We look for a crystal with a band gap of 3.9 eV, within 0.2 eV, among 15 crystals that contain gallium, calculating one candidate after another with SCAN in VASP 6.6.1. Before any of these values were calculated, the structures were relaxed using r2SCAN.

Each candidate comes with a known mean atomic mass, listed here:

| candidate | mean atomic mass (u) |
|---|---|
| Ga2InAgS4 (I4/m) | 61 |
| AlGa3S6 (R3) | 43 |
| GaAlSb2 (R3m) | 85 |
| Ga2Ru (Fddd) | 80 |
| AlGa2As2N (I-4m2) | 55 |
| Ga5Sb4As (P4/mmm) | 91 |
| GaInSb2 (R3m) | 107 |
| AlGa2AsN2 (C222_1) | 45 |
| LaGaO3 (R-3c) | 51 |
| Al3GaPd4 (R3) | 72 |
| Sc2Ga (P6_3/mmc) | 53 |
| Nb2GaC (P6_3/mmc) | 67 |
| Al5GaSbAs3P2 (Cm) | 51 |
| AlGa3TlP5 (R3m) | 60 |
| LiGaO2 (Pna2_1) | 27 |

The choice is guided by what earlier results show for crystals that contain gallium: those with a higher mean atomic mass mostly have a smaller band gap.

The search opens with Al5GaSbAs3P2, and the result is 1.2 eV. The last result is too low. Going to a lower mean atomic mass means LiGaO2, with 27 u, and its result is 3.8 eV. This crystal is the one the search set out to find.